The question was at which share of Se replaced by S the effective electron mass of CsYHgSe3 (Cmcm) would come to 0.33 mₑ, with a tolerance of 0.01 mₑ. Calculations with vdW-DF-cx in SIESTA were used to answer it. Only the settings 0, 16.7, 50, 83.3 and 100 % were accessible to the calculations.

The first run, at 50 %, gave 0.27 mₑ.
Because the value was too low and one run could not tell the direction, the next run was placed at 83.3 %. It gave 0.30 mₑ.
The change was in the right direction but too small, so we went on to 100 % and obtained 0.33 mₑ.
This was close enough to the target, and we stopped the search at that point.